## Which of the crystals of four elements has the wanted effective electron mass

There are 9 crystals of four elements to choose from. The aim is an effective electron mass of 0.499 mₑ, within 0.020 mₑ. Candidates are calculated one after the other with PBEsol in VASP.

Earlier calculations give the minimum direct gap for every candidate. The following table lists them.

| candidate | structure | minimum direct gap (eV) |
|---|---|---|
| Al3GaSb3As | Cm | 0.377 |
| Ca2HfPbO6 | P4/mmm | 1.625 |
| Ba2SrSeO6 | Fm-3m | 2.663 |
| ScAlIn2As4 | P3m1 | 0.519 |
| Ba2SrWO6 | R-3 | 3.026 |
| HfGeSn2O8 | Pmmm | 1.230 |
| LaTi2AgO6 | P4/mmm | 2.085 |
| Mg7CdTe2S6 | P3m1 | 0.696 |
| MgGa2GeN4 | Pmm2 | 0.986 |

We draw on earlier results for crystals of four elements. In these, a larger minimum direct gap usually comes with a larger effective electron mass. The search is guided accordingly. The starting candidate is Ca2HfPbO6. The value obtained is 0.232 mₑ. Too low. We move to a larger minimum direct gap and select Ba2SrSeO6, with 2.663 eV. There the value is 0.491 mₑ. This is the crystal we were looking for.